Which of 12 crystals that contain cobalt has a density of states near the Fermi level of 1.093 states/eV per atom within 0.040 states/eV per atom? To answer this, candidates were calculated one after another using PBEsol as implemented in the unnamed plane-wave code.

Each candidate's mean nearest-neighbour distance is already known from earlier calculations, and the values are tabulated as follows.

| candidate | structure | mean nearest-neighbour distance (Å) |
|---|---|---|
| Ti2Co2SiGe | P-6m2 | 2.46 |
| Co2NiIrSi4 | Pm | 2.28 |
| MnCo2Si | Heusler | 2.41 |
| Co2RhRu2 | R3m | 2.54 |
| Fe7Co | Cmmm | 2.42 |
| FeCoNi | P3m1 | 2.46 |
| FeCo3 | P-6m2 | 2.44 |
| TaAlCo2 | Heusler | 2.55 |
| ZrHfCo4Ni4 | Cmmm | 2.38 |
| Al3Co2 | P-3m1 | 2.40 |
| Co5CuSn2 | Pmm2 | 2.50 |
| Co2Pd4Si3 | Amm2 | 2.34 |

For crystals that contain cobalt, earlier calculations indicate that the density of states near the Fermi level is mostly higher where the mean nearest-neighbour distance is larger. This relation informed the order in which candidates were examined.

We began with Co5CuSn2, obtaining a density of states near the Fermi level of 1.462 states/eV per atom. This is too high, so a crystal with a smaller mean nearest-neighbour distance was chosen next: Fe7Co, with a mean nearest-neighbour distance of 2.42 Å. It gives 0.879 states/eV per atom. The result is under the target, so we moved to Ti2Co2SiGe, a crystal with a larger mean nearest-neighbour distance (2.46 Å). Its value is 1.240 states/eV per atom. A straight line through the last two results puts the target at a mean nearest-neighbour distance of about 2.44 Å. Of the remaining candidates, FeCo3 comes closest (2.44 Å), and it gives 1.106 states/eV per atom. This crystal meets the requirement, and no further candidates were examined.